Selection of crystals of three elements by mean nearest-neighbour distance

Which of 9 crystals of three elements has a mean nearest-neighbour distance of 2.82 Å, within 0.02 Å? The mean nearest-neighbour distance is calculated for one candidate at a time with PET-OMAD-S in UPET.

The table lists the known mean atomic mass of every candidate.

| candidate | mean atomic mass (u) |
|---|---|
| Al2Cu5Rh (R-3m) | 59.33 |
| GeSnSe2 (R-3m) | 87.32 |
| MgSiSb2 (R-3m) | 73.98 |
| NiCuSn (I4/mmm) | 80.32 |
| TiGa2Ag (P4/mmm) | 73.80 |
| Ba3PbTe4 (Pm-3m) | 141.20 |
| Ga3AsP2 (Imm2) | 57.67 |
| K2GeF6 (P-3m1) | 29.42 |
| Na2Mg5Sn3 (I4/mmm) | 52.36 |

Candidates are selected according to a trend among crystals of three elements: earlier results show that a higher mean atomic mass mostly goes with a larger mean nearest-neighbour distance. The first calculation, of Ga3AsP2, yields 2.37 Å. To raise the result, GeSnSe2, with a higher mean atomic mass of 87.32 u, is calculated next: 2.84 Å. It is thus the crystal sought, found after two runs.